This search looked for the biaxial strain in the (110) plane that brought the in-plane stress of C (diamond) to -45.69 GPa, within 4.00 GPa, using LDA calculations in CP2K. No runs were possible at settings other than -3, -1.5, +1.5 and +3 %.

The starting point was +1.5 %, where the value came out as 18.31 GPa. The last value was too high. The next setting, -1.5 %, was taken from the side indicated by the fact that more stretching needs more tensile stress, and the run gave -20.62 GPa.

A straight line through the last two runs reached the target at about -3.4 %. The nearest available setting was -3 %, which gave -43.67 GPa. This met the target within the tolerance. In all, three runs were made.

Every run mentioned above appears in the table below, in the order it was made.

| strain (%) | in-plane stress (GPa) |
|---|---|
| 1.5 | 18.31 |
| -1.5 | -20.62 |
| -3 | -43.67 |